## Screening of crystals of space group R3m that contain phosphorus for a target volume per atom

Which of 13 crystals of space group R3m that contain phosphorus has a volume per atom of 15.87 Å³, within 0.50 Å³, is determined by calculating the volume per atom for one candidate at a time with PBE in the unnamed code.

The mean atomic mass is already known for each candidate and is listed below.

```
candidate	mean atomic mass (u)
Al3Ga2Sb2P3	56
AlBP2	25
CdRuBiP	113
AlInBiP	95
CdRuSbP	92
Al5AsP4	33
In3BAs2P2	71
Ga2In2SbP3	73
CdRuAsP	80
GaInSbP	84
AlGaAsP	51
GaInBiP	106
Al5P3N2	26
```

A trend is known from earlier results for crystals of space group R3m that contain phosphorus: a higher mean atomic mass mostly goes with a larger volume per atom. It is applied here to guide the choice.

Calculation of the first candidate, GaInSbP, yields 28.14 Å³.

With the result too high, AlBP2 is calculated next, as its mean atomic mass of 25 u is lower. The value obtained is 16.19 Å³.

This result is close enough to 15.87 Å³, and the crystal is taken as the one sought. In total, two runs were made.